We look for a band gap of 5.831 eV, within 0.200 eV, among 10 crystals of space group Pmn2_1 that contain fluorine. Each candidate is calculated separately. The method is PBE, the program VASP. We already have the mean nearest-neighbour distance for all candidates from earlier calculations. They are listed below.

```
candidate  mean nearest-neighbour distance (Å)
LiAgF2                                    1.99
SrMgF4                                    2.14
CaMgF4                                    2.12
Fe3O2F4                                   1.99
Mn3O2F4                                   1.98
BaMgF4                                    2.13
V3O2F4                                    1.97
Ni3O2F4                                   1.93
MgPbF4                                    2.12
Fe2OF3                                    2.00
```

For crystals of space group Pmn2_1 that contain fluorine, earlier results link mean nearest-neighbour distance and band gap. Where the mean nearest-neighbour distance is larger, the band gap is mostly larger too. This helps us pick candidates.

1. The first candidate is SrMgF4. Its band gap comes out as 6.054 eV.
2. Too high. We need a smaller mean nearest-neighbour distance, so we take BaMgF4 (2.13 Å). It gives 5.767 eV.

With this crystal the search is complete.